Calculations with r2SCAN+D3(BJ)-ATM, run in the unnamed plane-wave code, can tell us at which shear strain between [110] and [001] the mean nearest-neighbour distance of BaZrO3 (cubic perovskite) comes to 2.263 Å, within a tolerance of 0.001 Å. Only the following settings can be computed: 0, +1.5, +3 and +4.5 %.

We begin at 0 %, which gives 2.272 Å. The first run already used a setting at one end of the available range, and its result came out too high. That leaves only settings on one side to try, so the next run uses +1.5 %. It gives 2.269 Å. Drawing a straight line through the two most recent results points to about +4.5 %. We take the closest setting, +4.5 %, and get 2.263 Å. This result is within the tolerance, which brings the search to an end.